At which share of O replaced by S does the mean nearest-neighbour distance of ZrTi3O8 (Cmmm) come to 2.01 Å, within 0.02 Å? This is determined here by calculations with MACE-MPA-0+D3(BJ), carried out in MACE 0.3.16. Runs can be performed at 0, 25, 62.5, 75 and 100 %, and at no settings in between.

The search begins at 0 %, with a result of 1.97 Å. The opening run sat at one end of the available settings, and the value it produced was too low. The remaining candidates all lie on one side, so 62.5 % comes next. Its result is 2.09 Å.

A straight line through the last two runs reaches the target at about 21 %. The nearest available setting is 25 %, which gives 2.02 Å. The value is close enough to the target, and the search ends after three runs.